Question: at what biaxial strain in the (010) plane does the volume per atom of MgZn3O4 (Pm) reach 11.957 Å³, within 0.010 Å³? I answered this with rigid-ion Morse calculations in LAMMPS 22 Jul 2025. There are no runs outside -0.75, 0, +0.75 and +1.5 %, so intermediate settings cannot be checked.

First run, at 0 %: 11.768 Å³.

The value so far is too low. Since stretching a crystal usually gives it more volume, the next setting to try is +1.5 %, which gives 11.951 Å³. So +1.5 % is the answer, giving 11.951 Å³ against a target of 11.957 Å³, after two runs.